# On the pressure required for a given maximum zone-centre phonon frequency without LO shift in SiC (zinc blende)

Using VASP 6.6.1 and PBE, a series of runs was performed on SiC (zinc blende) to locate the pressure at which its maximum zone-centre phonon frequency without LO shift equals 791 cm⁻¹ within 1 cm⁻¹. The available settings are limited to 0, 2, 4 and 6 GPa.

A first calculation at 0 GPa gives a value of 775 cm⁻¹. With the first run at the outermost setting and its value too low, only settings on the opposite side are left to consider. The next run, at 2 GPa, gives 783 cm⁻¹.

The last two runs, joined by a straight line, point to approximately 4.0 GPa. At 4 GPa, the closest available setting, the value is 791 cm⁻¹. The tolerance is satisfied with this run, which concludes the search after three runs.